We want to know at which biaxial strain in the (10-10) plane the density of Ti2GeC (P6_3/mmc) comes to 5.558 g/cm³, allowing a deviation of 0.006 g/cm³. Calculations with MACE-MPA-0 in MACE 0.3.16 give the answer. Calculations are available at 0, +0.5, +1 and +1.5 % and at no other settings.

A first calculation at 0 % yields 5.599 g/cm³. We know that stretching a crystal usually lowers its density. With the current value too high, this points to +1 % as the next setting, which gives 5.522 g/cm³. If we draw a straight line through the last two results, it meets the target at roughly +0.53 %. We use the closest setting, +0.5 %, and obtain 5.561 g/cm³. This is within the tolerance, so the search ends after three runs.